## Finding the biaxial strain in its plane that gives Hf3Se2S4 (single layer) a chosen band gap

The question here is which biaxial strain in its plane sets the band gap of Hf3Se2S4 (single layer) to 0.708 eV, within 0.020 eV, and we answer it with PBEsol calculations in VASP. The crystal structures come from an earlier relaxation with r2SCAN. The available settings are -1.5, -0.75, 0, +0.75 and +1.5 %, and no others.

The first run, at 0 %, gives 0.911 eV.

Since the result is too high and one run does not fix the direction, a second run follows at −1.5 %. It gives 0.716 eV. The value falls within the tolerance, and the search concludes here.